Goal: find the biaxial strain in the (010) plane that gives Si4Ge3Sn2C3 (Cm) a density of 5.098 g/cm³, to within 0.010 g/cm³. Each run is a PBEsol calculation in VASP. Calculations exist for -2.4, -1.2, 0, +1.2 and +2.4 % and for no other settings.

A first calculation at 0 % returns 4.929 g/cm³. The current value is too low, and stretching a crystal usually lowers its density. We therefore try −1.2 % and get 5.010 g/cm³. A straight line through the last two runs reaches the target near −2.5 %. The closest available setting is −2.4 %, which gives 5.096 g/cm³. The result meets the tolerance. We stop here.